The question is which share of Te replaced by S brings the lattice parameter b of ZrSnTe4 (single layer) to 6.64 Å, within 0.02 Å. Each run uses LDA in SIESTA. Runs can be made at 0, 25, 50, 75 and 100 % and at no other settings.

The first run, at 75 %, gives 6.59 Å. Too low so far. With a single run the direction is unknown, so 100 % is tried next: 6.33 Å. The last step went the wrong way, so 25 %, on the other side, is next. It gives 6.98 Å. One side of the target is at 25 %, the other at 75 %. The run at 50 %, between them, gives 6.64 Å. This is within tolerance of the target, 6.64 Å, and the search ends after four runs.